**Looking through crystals that contain nickel for a given mean nearest-neighbour distance**

We're looking among 9 crystals that contain nickel for one with a mean nearest-neighbour distance of 2.7020 Å, give or take 0.0200 Å. Each candidate is calculated with r2SCAN in VASP, one after the other. The mean atomic mass of every candidate is known in advance, so here it is.

| candidate | mean atomic mass (u) |
|---|---|
| CoNi2Pd3Si3 (P3m1) | 64.4 |
| Al4NiPt2Rh (Cmmm) | 82.5 |
| TaNi6Ir2Si3 (Pm) | 83.5 |
| Ni3CuAg2Sn2 (Pmm2) | 86.6 |
| NiBi (rock salt) | 133.8 |
| NiPd2Sn (Heusler) | 97.6 |
| Ba3Ta2NiO9 (P-3m1) | 65.1 |
| NiCu2Sn (P-6m2) | 76.1 |
| YbNi2Ge2 (I4/mmm) | 87.1 |

Earlier results for crystals that contain nickel show that those with a higher mean atomic mass mostly have a larger mean nearest-neighbour distance. That gives us a way to choose the next candidate.

Let's begin with TaNi6Ir2Si3. Its mean nearest-neighbour distance is 2.3511 Å. Too low. We go to a higher mean atomic mass and take NiBi, whose mean atomic mass is 133.8 u. That gives 2.7045 Å. That meets the target of 2.7020 Å within the tolerance, so this crystal is the answer. The search took two runs.